## Band gap of SrTi2PbO6 (Pmm2) as a function of biaxial strain in the (010) plane

This section finds the biaxial strain in the (010) plane giving SrTi2PbO6 (Pmm2) a band gap of 1.953 eV, within 0.008 eV, using PBEsol calculations in VASP. Calculations are available only at -2.25, -1.5, -0.75 and 0 %.

The first run, at 0 %, gives 2.046 eV. −0.75 % is run second. The first run used an extreme setting and gave too high a value, which leaves only settings on one side. The value for −0.75 % is 2.004 eV.

From the last two points, a straight line predicts the target at about −1.66 %. Running at −1.5 %, the nearest available value, gives 1.954 eV. This value meets the target within the tolerance, and the search is finished after three runs.